The pressure needed for a chosen lattice parameter c in Ni2AuIr (Pmmm)

Target: a lattice parameter c of 5.464 Å for Ni2AuIr (Pmmm), with a tolerance of 0.002 Å. We vary the pressure and calculate each case with SevenNet-0 in SevenNet. Any run has to use one of 0, 1.5, 3 and 4.5 GPa. Settings in between are not available.

The first run, at 0 GPa, gives 5.486 Å. The current value is too high, and pressure usually shortens the lattice parameters. So the next run uses 1.5 GPa. The result is 5.475 Å. Fit a straight line to the last two results and the target lands at roughly 3.0 GPa. At 3 GPa, the nearest setting, we get 5.464 Å. This is close enough to 5.464 Å, within the tolerance. The search ends after three runs.